The question is which of 10 crystals that contain rhenium has a Debye temperature of 348.9 K, within 10.0 K. To answer it, the Debye temperature is calculated with PBEsol in VASP, one candidate after the other.

The table lists the volume per atom of each candidate, taken from earlier calculations.

```
candidate  structure  volume per atom (Å³)
Cs2ReCl6       Fm-3m                 29.59
Re3Mo           Pmm2                 14.79
AgReO4        I4_1/a                 13.45
Mn2ReSi      Heusler                 11.60
Ti4FeRe3       Im-3m                 14.19
OsRe            Pmma                 14.20
ReTeS          F-43m                 21.03
TiTaRe2         P4mm                 15.38
Pt3Re         I4/mmm                 14.73
Ti4Fe3Re       Im-3m                 13.05
```

For crystals that contain rhenium, earlier results suggest that the volume per atom and the Debye temperature tend to move in opposite directions. Candidates with a larger volume per atom are therefore expected to have a lower Debye temperature.

First in line is Ti4FeRe3, with a calculated value of 399.3 K. This is too high, so a crystal with a larger volume per atom is tried next: TiTaRe2, whose volume per atom is 15.38 Å³. It gives 352.1 K. This crystal is the one that was looked for, and the search ends here.